Among 11 films that contain titanium, a crystal with an ionisation energy of 5.943 eV, within 0.080 eV, is sought. The candidates are calculated individually with WC in SIESTA. The geometries were not optimised in these runs but taken from relaxations performed with PBEsol. The band gap of each candidate is known from earlier calculations and is listed below.

```
candidate     crystal structure                    film  band gap (eV)
TiCu4S4(001)              I-42m                  15.7 Å          0.973
Ti2N2O(010)              Cmc2_1                   9.0 Å          2.156
TiPdSi2(010)             Pmc2_1                   4.8 Å          0.191
HfTiO4(001)                P2/c                   7.6 Å          2.335
TiZnO3(0001)                R-3                   4.6 Å          2.870
TiPdSi(110)        half-Heusler                  10.3 Å          0.165
TiRhAs(110)                   –  8 Å, As at the surface          0.167
TiCrO4(100)              Pmn2_1                   4.4 Å          0.445
TiO2(001)              I4_1/amd                   9.6 Å          1.406
TiGeO4(010)                Cmmm                   9.6 Å          0.690
ZrTiO4(001)                P2/c                  10.2 Å          2.254
```

Previous calculations on films that contain titanium show that a higher ionisation energy is mostly found together with a larger band gap. The next candidate is chosen with this in mind.

1. Calculation begins with ZrTiO4(001), which gives 5.848 eV.
2. The last value being too low, HfTiO4(001) follows, with a larger band gap of 2.335 eV. It returns 5.901 eV.

The result for HfTiO4(001), 5.901 eV, is within tolerance, completing the search after two runs.